Finding a crystal with a given minimum direct gap among crystals that contain silicon

The question is this. Which of 11 crystals that contain silicon has a minimum direct gap of 5.9 eV, within 0.2 eV? The minimum direct gap is calculated for one candidate at a time, with PW91 in GPAW 26.7.0.

The table below gives the mean nearest-neighbour distance of each candidate, taken from earlier calculations.

<table>
<tr><th>candidate</th><th>structure</th><th>mean nearest-neighbour distance (Å)</th></tr>
<tr><td>TiSiO4</td><td>Cmmm</td><td>1.84</td></tr>
<tr><td>SiGe3</td><td>P3m1</td><td>2.45</td></tr>
<tr><td>Si3N4</td><td>P6_3/m</td><td>1.75</td></tr>
<tr><td>SiCO4</td><td>F-43m</td><td>1.41</td></tr>
<tr><td>HfSiC2</td><td>P6_3mc</td><td>1.96</td></tr>
<tr><td>SiGe</td><td>Pmma</td><td>2.41</td></tr>
<tr><td>SiGeO4</td><td>Cmmm</td><td>1.83</td></tr>
<tr><td>SiO2</td><td>P3_121</td><td>1.63</td></tr>
<tr><td>SnSiO4</td><td>F-43m</td><td>1.68</td></tr>
<tr><td>ZnHgSiTe4</td><td>I-4</td><td>2.61</td></tr>
<tr><td>HfSiO4</td><td>F-43m</td><td>1.69</td></tr>
</table>

Earlier results suggest a rule that holds for crystals that contain silicon. Where the mean nearest-neighbour distance is larger, the minimum direct gap is mostly smaller. We follow this rule in choosing candidates.

1. We begin with Si3N4. The result is 4.4 eV.
2. Too low. We move to a smaller mean nearest-neighbour distance and select SiCO4, with 1.41 Å. There the value is 5.8 eV.

The search is complete after two runs. This is the crystal sought.